The task is to find the biaxial strain in the (001) plane that gives AlGa4As4P (Cm) a band gap of 0.608 eV, to within 0.020 eV. The runs use PBEsol in the unnamed code. Calculations are available only at the following settings: 0, +0.75, +1.5 and +2.25 %.

The first run, at 0 %, gives 0.943 eV. Starting at an extreme setting gave a value above the target. The remaining candidates therefore all lie on one side, and +1.5 % is tried next. The result is 0.720 eV. The linear estimate from the last two runs is about +2.25 %. We take +2.25 %, the nearest setting available, and obtain 0.595 eV. Here the result meets the tolerance, and the search ends.